Goal: find, among 10 crystals that contain tellurium, a crystal whose mean nearest-neighbour distance is 2.5273 Å give or take 0.0300 Å. Method: MACE-MPA-0, code: MACE 0.3.16, one crystal per run. For every candidate we already know the mean atomic mass. It is listed below.

| candidate | structure | mean atomic mass (u) |
|---|---|---|
| CaZn3Te4 | Amm2 | 93.3 |
| ZnCu2GeTe4 | Ama2 | 96.9 |
| Hg2TeSe | P3m1 | 151.9 |
| Zn3TeSeS | P3m1 | 72.5 |
| As2Te2O | P4/nmm | 84.2 |
| Ni2AgTe4 | spinel | 105.1 |
| AlGaAg2Te4 | I-4 | 102.9 |
| MnCoTeC | Pmn2_1 | 63.4 |
| Sb4Te5Se | Cm | 120.4 |
| CrIn2TeO8 | Cmmm | 44.8 |

Earlier results for crystals that contain tellurium show that those with a higher mean atomic mass mostly have a larger mean nearest-neighbour distance. We use this to guide the choice among the candidates.

Our first calculation is for ZnCu2GeTe4: 2.6103 Å. That is too high, so next we take a crystal with a lower mean atomic mass: CaZn3Te4, whose mean atomic mass is 93.3 u. It gives 2.7292 Å. This goes against our rule of thumb: CaZn3Te4 took us away from the target. So the mean atomic mass is only a rough guide, and the search goes on. To bring the value down we choose a lower mean atomic mass: Zn3TeSeS has 72.5 u and gives 2.4553 Å. The linear estimate says a mean atomic mass of about 78.0 u. We pick As2Te2O, whose mean atomic mass of 84.2 u is the closest available, and obtain 2.5224 Å. This is within the tolerance, so the search ends with this crystal after four runs.